Which of 11 crystals that contain magnesium reaches a Debye temperature of 322.5 K, within 20.0 K? We answer by computing candidates in turn with MACE-MPA-0 in MACE. For each candidate, the mean nearest-neighbour distance is known from previous calculations. These values are shown below.

```
candidate       structure  mean nearest-neighbour distance (Å)
Mg2ZnCdSeS3          Amm2                                2.468
Ca2MgO3             P-3m1                                2.305
YMg2PO6                Cc                                1.826
LiMg2InS4           I-42m                                2.463
Mg4ZrSiO8            C2/m                                1.924
Mg3Zn3TeSe3S2          Pm                                2.477
MgRuO3               Pnma                                2.006
MgCdSn2O6              R3                                2.089
MgAs2O6              C2/m                                1.754
Mg2Zn2Ge3SnO12         R3                                1.950
MgBe3O4              Amm2                                1.669
```

Previous results on crystals that contain magnesium indicate that the Debye temperature is mostly lower where the mean nearest-neighbour distance is larger. The search relies on this trend. We compute MgBe3O4 first and obtain 801.0 K. Since the value is above the target, we try Mg3Zn3TeSe3S2, with a larger mean nearest-neighbour distance of 2.477 Å. This gives 254.4 K. A linear estimate from the last two results suggests a mean nearest-neighbour distance near 2.376 Å. The closest remaining candidate is Ca2MgO3, with 2.305 Å. Its result is 671.8 K. We draw a straight line through the last two results. It places the target near a mean nearest-neighbour distance of 2.449 Å. The nearest remaining candidate, LiMg2InS4 at 2.463 Å, gives 321.8 K. With this result inside the tolerance, the search identifies this crystal and stops.